Goal: a lattice parameter b of 7.488 Å (tolerance 0.005 Å) for LaAlO3 (Imma), by adjusting the pressure. Method: PBEsol in VASP. I can only run calculations at the following settings: 0, 2, 4 and 8 GPa.

I began with a run at 0 GPa, which gave 7.539 Å. The value so far is too high. Since pressure usually shortens the lattice parameters, I moved to 2 GPa, which gave 7.514 Å. From a straight line through the last two runs I expected the target near 4.1 GPa. The run at 4 GPa, the nearest setting, gave 7.490 Å. The result lies within the tolerance of the target, so no further runs are needed.